**BN (P6_3/mmc): setting the minimum direct gap by changing the shear strain between [1-100] and [0001]**

At which shear strain between [1-100] and [0001] does the minimum direct gap of BN (P6_3/mmc) reach 5.12 eV, within 0.01 eV? Calculations with r2SCAN in VASP answer this. The structures used here were relaxed with r2SCAN+rVV10 before these calculations were made. Only the values 0, +1.5, +3 and +4.5 % can be sampled in the calculations.

The search begins at 0 %, which gives 5.26 eV. Run one used the outermost setting, and the value came out too high. The remaining settings are all on one side. The search moved to +1.5 %. This run gave 5.25 eV.

The value moved toward the target but did not reach it. The next run goes further, to +3 %. It gives 5.21 eV. The last step went the right way but not far enough. The next run is at +4.5 %, further on, and gives 5.12 eV. The value is within the tolerance. No further runs are needed. The search took four runs.